Among 11 crystals that contain copper, one with a minimum direct gap of 0.82 eV within 0.08 eV is sought. PBEsol+U calculations in VASP, one candidate at a time. Structures were relaxed beforehand with r2SCAN. The candidates with their known mean atomic mass:

```
candidate         mean atomic mass (u)
CuBiF4 (R-3m)                     58.1
CuSbF4 (R-3m)                     43.5
Cu2SiSe3 (Cc)                     65.3
Cu2O (Pn-3m)                      47.7
KCuO (I4/mmm)                     39.5
RbCuO (I4/mmm)                    55.0
CuPN2 (I-42d)                     30.6
CsCuO (I4/mmm)                    70.8
AlInCu2Te4 (I-4)                  97.4
Cu2GeTeS2 (Imm2)                  65.2
NaCuO (I4/mmm)                    34.2
```

Earlier results for crystals that contain copper show that a higher mean atomic mass mostly goes with a smaller minimum direct gap. This guides the choice of candidates. For CuBiF4, the first candidate, minimum direct gap is 2.74 eV. The result is too high, which points to a higher mean atomic mass. The next candidate is therefore AlInCu2Te4, with a mean atomic mass of 97.4 u, and it gives 0.88 eV. Close enough to 0.82 eV, so this is the crystal sought.